The question here is at which pressure the Fermi velocity of Au (fcc) reaches 14.21 ×10⁵ m/s, within 0.01 ×10⁵ m/s. We answer it with r2SCAN calculations in the unnamed plane-wave code. The calculations are restricted to the following settings: 0, 2, 4 and 8 GPa.

At 4 GPa, the starting point, the result is 14.32 ×10⁵ m/s. This is too high, and a single run does not show which way to go. A second run at 0 GPa gives 14.21 ×10⁵ m/s. This lies within the tolerance, which completes the search.